Dependence of the lattice parameter a of WMoTe4 (P2_1/m) on share of Te replaced by P

The question is at which share of Te replaced by P the lattice parameter a of WMoTe4 (P2_1/m) reaches 6.282 Å, within 0.001 Å. Calculations with PBE+D3(BJ) in the unnamed plane-wave code answer it. Calculations are available only at 0, 3.12, 6.25 and 12.5 %, so the answer must be chosen from these settings.

A first calculation at 6.25 % yields 6.288 Å.

The value is above the target. As a single point gives no direction, the next run is at 3.12 %, which yields 6.291 Å.

A linear estimate places the target at about 12.5 %. At 12.5 %, the nearest available setting, the result is 6.282 Å.

The target of 6.282 Å is thereby reached within the tolerance, after three runs in total.